The aim is to identify, among 13 crystals that contain tantalum, a crystal whose transverse speed of sound is 2.79 km/s to within 0.07 km/s. Candidates are calculated one after another with PET-OMAD-S using UPET 0.3.1.

The following table gives the known mean atomic mass for all candidates.

| candidate | structure | mean atomic mass (u) |
|---|---|---|
| TaAs2 | I4/mmm | 110 |
| Ta2AlCu | Pmmm | 113 |
| Ta6AlGeC4 | P-6m2 | 103 |
| Hf3Ti2TaN6 | C2/m | 75 |
| K2TaPO6 | Fm-3m | 39 |
| Ta6Si2B | P-62m | 128 |
| TaVMoP3 | P-6 | 70 |
| TaNbMo2 | Heusler | 116 |
| TaWMo2 | Heusler | 139 |
| Ti3Ta3Si2B | P31m | 84 |
| TaMo | P4/nmm | 138 |
| TaPt | Pmma | 188 |
| TaRuSb | half-Heusler | 135 |

For crystals that contain tantalum, earlier results indicate that mean atomic mass and transverse speed of sound mostly move in opposite directions. Candidates with a higher mean atomic mass are therefore expected to have a lower transverse speed of sound.

For TaNbMo2, the first crystal calculated, the transverse speed of sound is 2.13 km/s. Since the result is below target, Ti3Ta3Si2B is chosen for its lower mean atomic mass of 84 u. It gives 3.35 km/s. A linear estimate from the last two results places the target near a mean atomic mass of 99 u. The closest remaining candidate is Ta6AlGeC4, at 103 u, which yields 2.91 km/s. A straight line through the last two results puts the target at a mean atomic mass of about 108 u. Of the remaining candidates, TaAs2 comes nearest (110 u) and gives 2.75 km/s. The search therefore ends with this crystal, having required four runs in total.